At what pressure does the mean nearest-neighbour distance of NiCuRu (Imm2) come to 2.487 Å, within 0.001 Å? I answered this with LDA calculations in VASP. Because the available runs cover just 0, 2.5, 5, 7.5 and 10 GPa, the question can only be answered to the resolution of these settings.

The first run, at 7.5 GPa, gives 2.475 Å. It is known that pressure usually brings the atoms closer together. As the result up to this point was too low, this pointed towards 5 GPa, which gave 2.481 Å. A linear estimate based on the last two runs gives about 2.5 GPa. The nearest available setting is 2.5 GPa, and there the result is 2.487 Å. The result is within the tolerance of the target, so the search finished after three runs.